We search 13 crystals that contain iron for a volume per atom of 14.66 Å³, allowing 0.40 Å³. The volume per atom of each candidate is computed separately with PBE in VASP.

We start from the mean atomic mass of each candidate, already available and shown below.

```
candidate    structure  mean atomic mass (u)
Fe3Pd3Pt2        P-4m2                   110
Y3FePd4Sn5        C2/m                   103
Fe4SbP            P4mm                    63
Ba3DyFeS6         R-3c                    75
FeSe          wurtzite                    67
MnFePd              Cm                    72
ScIn2Fe4Ag2   P6_3/mmc                    79
Mn2CrFe3Ge2        R3m                    59
HoAl4Ga4Fe4     I4/mmm                    60
In2Fe21P6        Fm-3m                    55
Hf9FeW4       P6_3/mmc                   171
TbAl10Fe2         Cmcm                    42
MgFeS2O8          C2/m                    23
```

Candidates are chosen using a trend seen in earlier results for crystals that contain iron. Those with a higher mean atomic mass mostly show a larger volume per atom.

Starting with Hf9FeW4, we obtain 19.77 Å³.

Since the value is above the target, we turn to Fe3Pd3Pt2, with a lower mean atomic mass of 110 u. It returns 14.36 Å³.

This crystal falls within the tolerance and is therefore the match. The search took two runs.